At which biaxial strain in the (0001) plane does AlSb (wurtzite) reach a band gap of 0.809 eV, to within 0.020 eV? This is settled by PW91 calculations run in GPAW. For the structures, a prior PBEsol relaxation was used. Of all possible settings, only 0, +0.8, +1.6 and +2.4 % can be used in a run.

At +2.4 %, the first calculation returns 0.616 eV. Since the opening run already used the extreme setting and fell short, the search can only move one way from here. Running +0.8 % next: 0.928 eV. Drawing a straight line through the two latest results puts the target at about +1.41 %, so +1.6 % is used as the nearest available setting. Result: 0.801 eV. That is within tolerance, so the search stops here.

Below is the full list of runs, kept in the order in which they were done.

```
strain (%)  band gap (eV)
2.4                 0.616
0.8                 0.928
1.6                 0.801
```